Finding the pressure that gives CuBSe2 (I-42d) a set volume per atom

Which pressure gives CuBSe2 (I-42d) a volume per atom of 16.226 Å³, within 0.080 Å³? Runs with PBEsol in GPAW 26.7.0 settle it. The available settings are 0, 3, 6 and 12 GPa, and no others.

We start at 6 GPa and obtain 15.776 Å³.

So far the result is too low, and pressure lowers the volume per atom. The search therefore moves to 3 GPa and obtains 16.172 Å³.

The result is close enough to 16.226 Å³, and the search ends here.